Screening of crystals that contain tin for band gap

For 11 crystals that contain tin, the question is which one reaches a band gap of 3.25 eV within 0.10 eV. One candidate after another is calculated with LAK, using VASP. Structural relaxation preceded the calculations and was carried out with PBE. Each candidate's mean atomic mass, known beforehand, is given in the following table.

| candidate | mean atomic mass (u) |
|---|---|
| Si5Ge2Sn (R3m) | 51 |
| Ge3SnSe2S2 (Imm2) | 70 |
| Mn3SnC (P-4m2) | 59 |
| Si3Sn (P3m1) | 51 |
| Ta3Nb3HgSn (R3) | 143 |
| Ca2ZrSnO6 (Amm2) | 39 |
| Na2AgSn (P6_3/mmc) | 68 |
| GeSnO3 (Amm2) | 48 |
| CuAuPtSn (F-43m) | 144 |
| Ba2CaSn3O9 (Amm2) | 54 |
| CsSnI3 (cubic perovskite) | 126 |

Among crystals that contain tin, a higher mean atomic mass has mostly gone with a smaller band gap in earlier results. The choice of candidate follows this.

1. The search starts with Na2AgSn, whose band gap is found to be 0.00 eV.
2. The value is below the target. Moving to a lower mean atomic mass, the search turns to GeSnO3 (48 u), which gives 1.73 eV.
3. A linear estimate puts the target at a mean atomic mass of about 30 u. Of the remaining crystals, Ca2ZrSnO6 is nearest, at 39 u, and it yields 3.45 eV.

The search ended without a match. Based on the results gathered and the rule that guided the search, the wanted crystal was expected to have a mean atomic mass between 39 u and 48 u, yet none of the untried candidates fell within that range. The closest result was that of Ca2ZrSnO6, at 3.45 eV.